Goal: the pressure at which the volume per atom of Ge11Sn5 (P3m1) reaches 26.40 Å³, within 0.07 Å³. Calculations with PET-MAD-S 1.6 in UPET answer this. The available settings are limited to 0, 1, 2 and 3 GPa.

The first run, at 3 GPa, gives 25.53 Å³. So far the result is too low, and pressure lowers the volume per atom. The search therefore moves to 1 GPa, giving 26.38 Å³. This is within tolerance of the target, so the search ends.